Controlling the minimum direct gap of SrCaPCl (P4/mmm) with the thickness of a film with (110) faces

The question here is at which thickness of a film with (110) faces the minimum direct gap of SrCaPCl (P4/mmm) comes to 1.161 eV, to within 0.030 eV. Calculations with rSCAN in VASP are used to find it. Before these calculations, the structures were relaxed with a different method, r2SCAN. Keep in mind that runs are possible at 6.1, 9.1, 12.1 and 15.2 Å and at no other settings.

Our starting point is 6.1 Å. There the result is 1.510 eV. Too high at the first, end-of-range setting. That leaves settings on one side only. The next, 12.1 Å, gives 1.028 eV. With the target between the results at 6.1 Å and 12.1 Å, the next setting is 9.1 Å, which lies between them. There the value is 1.147 eV. The result is within the tolerance of the target value, so no further runs are needed. In total the search took three runs.